## Finding the biaxial strain in the (010) plane that gives ZrHf2TiSi4 (Pm) a chosen strain normal to the plane

We look for the biaxial strain in the (010) plane that gives ZrHf2TiSi4 (Pm) a strain normal to the plane of 1.18 %, within 0.10 %, using PBE calculations in VASP. The available runs cover -1.6, -0.8, +0.8 and +1.6 % and nothing in between.

A first run at +1.6 % returns -1.25 %.

So far the result is too low, and a crystal that is stretched in a plane usually gets thinner across it. That points the search toward +0.8 %, where the value becomes -0.62 %.

A linear estimate based on the last two runs lands at about -1.49 %, so the next run uses -1.6 %, the nearest available setting. It gives 1.24 %.

With the target reached within the tolerance, no further runs are needed. In total the search took three runs.